A longitudinal speed of sound of 6.618 km/s, within 0.200 km/s, is the target for a search among 17 crystals of space group P-3m1. The calculations use MACE-MPA-0 in MACE, one candidate after another.

Each candidate's mean nearest-neighbour distance, as found in earlier calculations, appears in the table below.

| candidate | mean nearest-neighbour distance (Å) |
|---|---|
| ZrNbC2 | 2.3227 |
| YGa2InO6 | 2.0120 |
| TiVN2 | 2.1012 |
| NiCu2Ag | 2.5519 |
| Ni6Cu2AuSn3 | 2.5706 |
| TiTaN2 | 2.1765 |
| Lu3Sb2S | 2.8986 |
| TiNbN2 | 2.1623 |
| BaNa2S2 | 2.9150 |
| BaMg2P2 | 2.7586 |
| ScIn3O6 | 2.1453 |
| Zr5NbN6 | 2.2850 |
| TaMnP2 | 2.3731 |
| Gd2O3 | 2.3218 |
| LuY2N3 | 2.4223 |
| Nb2VCN2 | 2.1585 |
| AuRhSn2 | 2.7297 |

Earlier results for crystals of space group P-3m1 show that those with a larger mean nearest-neighbour distance mostly have a lower longitudinal speed of sound. This guides the choice among the candidates.

The first candidate is ZrNbC2, with a longitudinal speed of sound of 7.450 km/s. Too high, so the search moves to a larger mean nearest-neighbour distance. The choice is LuY2N3, with 2.4223 Å, which gives 6.536 km/s. This crystal meets the target of 6.618 km/s within the tolerance and is the one that was looked for.